The biaxial strain in the (100) plane at which NaLiAl2O4 (Pc) attains a specified minimum direct gap

This brief records a search for the biaxial strain in the (100) plane that brings the minimum direct gap of NaLiAl2O4 (Pc) to 4.50 eV, to within 0.02 eV, using PBE as implemented in VASP. Results can be obtained at -2, -1, 0, +1 and +2 %. Intermediate or additional settings are not available.

At 0 %, the initial calculation yields 4.37 eV. Being too low, the result calls for a second run to establish the direction. At −2 %, the value is 4.49 eV. With 4.49 eV at −2 %, the requirement is satisfied. In all, two runs were made.